The aim is to find the pressure that brings the density of WC (WC type) to 15.89 g/cm³, within 0.01 g/cm³. This is done by a sequence of calculations with r2SCAN in the unnamed code. The settings open to calculation are restricted to 0, 2.5, 5 and 7.5 GPa.

A value of 15.61 g/cm³ results from the first run, at 0 GPa. The value obtained so far is too low. Since pressure raises the density, the next run is made at 5 GPa, which gives 15.80 g/cm³. From a straight line through the two most recent results, the target is expected at about 7.4 GPa. At 7.5 GPa, the closest setting available, 15.90 g/cm³ is obtained. Since this falls within the tolerance, the search is complete, three runs having been made.